Our question concerns Li2TaNbO6 (R3): for which biaxial strain in the (0001) plane is its volume per atom equal to 10.60 Å³, within a tolerance of 0.02 Å³? We answer it by calculation, using Quantum ESPRESSO with PBE. In the present case, a calculation can be run at -1.5, -0.75, 0, +0.75 and +1.5 % only.

We begin at 0 % and obtain 10.84 Å³.

Our result is too high, and we use what is known to decide the next step. As stretching a crystal usually gives it more volume, the appropriate setting is -1.5 %. With it we obtain 10.61 Å³. With this result the target is met within the tolerance. In total the search required two runs.